### Target transverse strain for CoNiTe2 (P-3m1): scan of strain along [0001] under uniaxial stress

Calculations with PBE in Quantum ESPRESSO determine the strain along [0001] under uniaxial stress that brings the transverse strain of CoNiTe2 (P-3m1) to 0.26 % within 0.06 %. Of all settings, only -2, -1, +1 and +2 % can be used for runs.

At +1 %: -0.31 %. The value so far is too low. Since a crystal that is stretched in one direction usually shrinks across it, the next setting is -1 %, which gives 0.28 %. The search is complete after two runs, as this result lies within tolerance. Exactly 0.26 % lies at about -0.93 %, interpolated between runs.